# Adjustment of isotropic strain toward a set pressure for WSe2 (P6_3/mmc)

The pressure of WSe2 (P6_3/mmc) was to be brought to -5.7 GPa, within 0.2 GPa, by choosing the isotropic strain. Each run used PBEsol in the unnamed code. Runs were possible only at +0.6, +1.2, +1.8, +2.4 and +3 %.

The search started at +0.6 %, which gave -1.4 GPa. It is known that compressing the lattice raises the pressure. Because the current value was too high, +1.8 % was chosen next. It gave -3.7 GPa. A straight line through the two latest runs gave about +2.84 % for the target, so the next run was at +3 %, the closest available. It gave -5.7 GPa. This was within the tolerance, and the search for -5.7 GPa ended after three runs.